We look for a crystal with a density of 4.98 g/cm³, allowing 0.40 g/cm³, among 14 crystals that contain molybdenum. One candidate at a time is calculated with PET-OMat-S in UPET.

The table below lists each candidate with its mean atomic mass, which is known in advance.

| candidate | structure | mean atomic mass (u) |
|---|---|---|
| Hf3MoN2 | Cc | 109.91 |
| Ta6Mo | C2/m | 168.81 |
| Au7Mo | Im-3m | 184.34 |
| NiWMo | P3m1 | 112.83 |
| MnMo3 | R-3m | 85.70 |
| Ti2PtMo | Heusler | 96.69 |
| ZrMoSi3Ge | Amm2 | 57.34 |
| Zr2TaMoC4 | C2/m | 63.42 |
| MoTe2O9 | P4/mmm | 41.26 |
| FeMoB8 | C2/m | 23.83 |
| WMo | CsCl type | 139.90 |
| TiMoCS | P-6m2 | 46.97 |
| CoNiMo | P3m1 | 71.19 |
| Al5Ru3Mo3 | Cm | 66.00 |

For crystals that contain molybdenum, previous results suggest a simple guide: where the mean atomic mass is higher, the density is mostly higher as well. The candidates are picked with this in mind.

The search starts with Zr2TaMoC4, which gives 8.93 g/cm³. The value is too high. A lower mean atomic mass should help, so FeMoB8 (23.83 u) is next. Its result is 4.98 g/cm³. The search ends with this crystal, after two runs.